Matching a wanted transverse speed of sound within crystals that contain ruthenium

We search 9 crystals that contain ruthenium for a transverse speed of sound of 3.6 km/s, within 0.1 km/s, calculating one candidate at a time with r2SCAN in VASP.

Below, the mean atomic mass is listed for each candidate. These values are already known.

```
candidate  structure  mean atomic mass (u)
In2Ru           Fddd                 110.2
IrRuO4        I4_1md                  59.5
HfRuSi          Pnma                 102.5
NbAlRu2      Heusler                  80.5
Sr2FeRuO6      Fm-3m                  42.8
Al3GaRu2          C2                  58.8
RuSn2         I4/mcm                 112.8
FeCoRuGe       F-43m                  72.1
Al2RhRu       P4/mmm                  64.5
```

Within crystals that contain ruthenium, earlier results link a higher mean atomic mass to a lower transverse speed of sound in most cases. This points the search to the next candidate.

Starting with Al2RhRu, we obtain a transverse speed of sound of 4.0 km/s.

To lower the result, we choose NbAlRu2, whose mean atomic mass of 80.5 u is higher. The calculation gives 3.8 km/s.

A straight line through the last two results puts the target at a mean atomic mass of about 96.5 u. Of the remaining candidates, HfRuSi comes nearest, with 102.5 u, and it gives 3.0 km/s.

No crystal meeting the condition was found in three runs. Taken together with the guiding rule, the results narrow the wanted mean atomic mass to the interval between 80.5 u and 102.5 u. The untried candidates all lie outside it, so the search ends. The closest value obtained was 3.8 km/s, for NbAlRu2.